The question is which of 16 crystals that contain gallium has a formation energy of -1.66 eV/atom within 0.08 eV/atom. To answer it, we calculate the formation energy with PBEsol in VASP 6.6.1, taking the candidates one by one. Before starting, we list the volume per atom of each candidate, which is known from earlier calculations.

```
candidate            volume per atom (Å³)
MnGa4 (Im-3m)                      16.798
AlGa2InAs2N2 (Pmm2)                17.292
YGaN2 (P-4m2)                      14.436
MnGaNiRh (Pmmm)                    12.694
GaBSb2 (P3m1)                      22.871
AlGa3InBP6 (P1)                    19.190
AlGa2As3 (Imm2)                    22.771
Mg14VGa (Amm2)                     21.151
MnCr3Ga2 (Amm2)                    11.865
GaB6P7 (R3m)                       12.528
Al2Ga2Bi2O9 (Pbam)                 12.369
InGaZnO4 (Imma)                    11.568
GaB3Sb4 (Amm2)                     20.390
Ga6SbAs2P3 (P3m1)                  22.270
Al5GaSb6 (Pm)                      29.219
AlGaAu2O4 (R-3m)                   11.520
```

Since earlier results for crystals that contain gallium mostly pair a larger volume per atom with a higher formation energy, we can use the volume per atom to steer the search among these candidates.

For the first candidate, GaB3Sb4, the formation energy comes to 0.39 eV/atom.

Since the result is too high, AlGaAu2O4 comes next. Its volume per atom of 11.520 Å³ is smaller. The calculation gives -1.61 eV/atom.

The search ends with AlGaAu2O4, whose value of -1.61 eV/atom meets the target after two runs.